Which biaxial strain in the (100) plane brings the mean nearest-neighbour distance of LaSmSb2Te2 (P4mm) to 3.1760 Å, within 0.0010 Å? Calculations with PET-OMat-S in UPET 0.3.1 can answer this. Runs are possible at -1.5, -0.75, 0, +0.75 and +1.5 % and at no other settings.

At +0.75 %, the calculation gives 3.1912 Å. Because stretching a crystal usually moves its atoms apart, and the current value is too high, the appropriate next step is −0.75 %. The run there gives 3.1808 Å. Drawing a straight line through the two most recent points puts the target near −1.44 %, so the next run is at −1.5 %, the closest setting available, and it yields 3.1765 Å. This meets the target within the tolerance. The search is complete after three runs.